# Screening crystals of space group P6_3/mmc for a target formation energy

The task was to identify which of 11 crystals of space group P6_3/mmc has a formation energy of -0.386 eV/atom within 0.040 eV/atom. The formation energy was computed successively for individual candidates with SevenNet-0 in SevenNet 0.13.0.

The following table gives the mean nearest-neighbour distance of the candidates, taken from earlier calculations.

| candidate | mean nearest-neighbour distance (Å) |
|---|---|
| HgTe | 2.8875 |
| Pt2Sb3 | 2.7787 |
| Hf2S | 2.6538 |
| In3Au | 2.8575 |
| GaMo2C | 2.2877 |
| Pd2Si | 2.5586 |
| LuGaO3 | 2.0051 |
| InAu2 | 2.8335 |
| Ta3Al3C5 | 2.0733 |
| Ti2Mo2SiC3 | 2.1935 |
| HfNi3 | 2.5319 |

Earlier results establish a tendency within crystals of space group P6_3/mmc: those with a larger mean nearest-neighbour distance mostly have a higher formation energy. The candidates were chosen with this in mind. The search started with HfNi3, whose formation energy comes out as -0.517 eV/atom. To raise the result, we selected a crystal with a larger mean nearest-neighbour distance: Pd2Si, at 2.5586 Å. Its calculation yields -0.571 eV/atom. The result for Pd2Si runs counter to the rule of thumb, and the mean nearest-neighbour distance therefore cannot be the only consideration. As the result falls short of the target, we turned to a crystal with a larger mean nearest-neighbour distance, namely Hf2S (2.6538 Å), which yields -1.031 eV/atom. The outcome for Hf2S does not follow the rule of thumb, suggesting that the mean nearest-neighbour distance accounts for only part of the variation. With the value below the target, the search moved to In3Au, a crystal with a larger mean nearest-neighbour distance (2.8575 Å), which gives -0.068 eV/atom. Fitting a straight line to the last two points, the target corresponds to a mean nearest-neighbour distance near 2.7902 Å. Pt2Sb3, at 2.7787 Å, is the nearest candidate left and yields -0.412 eV/atom. The result lies within the tolerance, and this crystal is therefore the one sought.